**Picking out one of the crystals of three elements by its volume per atom**

Here we search 14 crystals of three elements for one whose volume per atom comes to 21.4 Å³ within 0.8 Å³. Calculations with PBE in the unnamed code are run for one candidate at a time. Here are the candidates with their mean atomic mass, which is known in advance.

| candidate | mean atomic mass (u) |
|---|---|
| ZrTi3N4 (Pm-3m) | 36 |
| LaTaTl3 (P4/mmm) | 187 |
| Al5BAs6 (P31m) | 50 |
| NaPS (P4_2/mmc) | 29 |
| HfSi2O6 (I4/mmm) | 37 |
| Al3BP4 (P3m1) | 27 |
| AlSi2B4 (P6/mmm) | 18 |
| Lu2ScN3 (P-6m2) | 73 |
| SbAsN2 (P6/mmm) | 56 |
| Ti2RuC3 (I4/mmm) | 39 |
| Mg6MoBi (Amm2) | 56 |
| Hf3SnS8 (P3m1) | 76 |
| ScSbSe3 (P-6m2) | 81 |
| SiBi2Te5 (P3m1) | 136 |

To choose among the candidates, we relied on a trend seen in earlier results for crystals of three elements: a higher mean atomic mass mostly goes with a larger volume per atom.

First we calculate Ti2RuC3, which gives 10.0 Å³. The result is below the target. Following the rule of thumb, we turn to a higher mean atomic mass and try SiBi2Te5 (136 u), which gives 31.2 Å³. A straight line through the last two results puts the target at a mean atomic mass of about 91 u. Of the candidates left, ScSbSe3 comes nearest, with 81 u, and it gives 25.2 Å³. If the result changes linearly with the mean atomic mass through the last two points, the target lies at about 46 u. We therefore take Al5BAs6, whose mean atomic mass of 50 u is the closest left, and get 21.7 Å³. This crystal fulfils the target of 21.4 Å³. It is the one we were looking for, found after four runs.